# Screening crystals of three elements by volume per atom

The question is which of 16 crystals of three elements has a volume per atom of 14.0 Å³, within 0.9 Å³. The volume per atom is calculated with PET-MAD-S 1.6 in UPET, one candidate at a time. What is known beforehand is the mean atomic mass of each candidate, as given below.

| candidate | mean atomic mass (u) |
|---|---|
| Na3YF6 (P2_1/c) | 27 |
| HfWS5 (I4mm) | 75 |
| MgSnAs2 (R3m) | 73 |
| HgPbS2 (R-3m) | 118 |
| Ba2CdS3 (Pnma) | 81 |
| TiNF (half-Heusler) | 27 |
| YIn2N3 (Cmcm) | 60 |
| ZnGeP2 (I-42d) | 50 |
| CaSn3Te4 (Pm-3m) | 113 |
| ScAl3C3 (P6_3/mmc) | 23 |
| AlCuTe2 (R-3m) | 86 |
| GaIn2P3 (P3m1) | 65 |
| Cd3PbTe4 (R3m) | 132 |
| Si4GeSn (C222_1) | 51 |
| Ti3NbSi8 (Cm) | 38 |
| Ga6AsN5 (P31m) | 47 |

The choice is guided by earlier results for crystals of three elements, in which the mean atomic mass and the volume per atom mostly rise together.

First to be calculated is ZnGeP2, which comes out at 20.0 Å³. As the result is too high, the search moves to a lower mean atomic mass and takes Na3YF6 (27 u), which comes out at 14.0 Å³. This meets the target of 14.0 Å³ within the tolerance, so this crystal is the match, after two runs.